Which of 11 crystals that contain aluminium has a density of 5.0 g/cm³, within 0.1 g/cm³? We calculate the density one candidate at a time with PBE in the unnamed code. The mean atomic masses of all candidates are available beforehand and listed here:

| candidate | structure | mean atomic mass (u) |
|---|---|---|
| ScAlO3 | R-3c | 23.99 |
| YAlIn2N4 | Cmmm | 50.19 |
| ScNb2AlPb4O12 | Amm2 | 63.93 |
| YAlInN3 | P-3m1 | 45.45 |
| ScAlIn2O4 | P-3m1 | 45.70 |
| YSc3Al2N6 | C2 | 30.15 |
| Y3AlN4 | R-3m | 43.72 |
| Ca4Mn2Al2O11 | P4/mmm | 26.32 |
| AlIn5SbAs3P2 | P1 | 84.13 |
| YSc2Al2GaN6 | C2 | 32.21 |
| AlInAsP | P-4m2 | 61.92 |

Earlier results for crystals that contain aluminium show that those with a higher mean atomic mass mostly have a higher density. We use this to guide the choice. Candidate one: YAlInN3. Result: 6.2 g/cm³. The last value is too high. A lower mean atomic mass points to Ca4Mn2Al2O11, at 26.32 u, which gives 4.0 g/cm³. A straight line through the last two results puts the target at a mean atomic mass of about 35.02 u. Of the remaining candidates, YSc2Al2GaN6 comes closest, with 32.21 u, and gives 4.9 g/cm³. This is the crystal we were looking for, so the search ends here.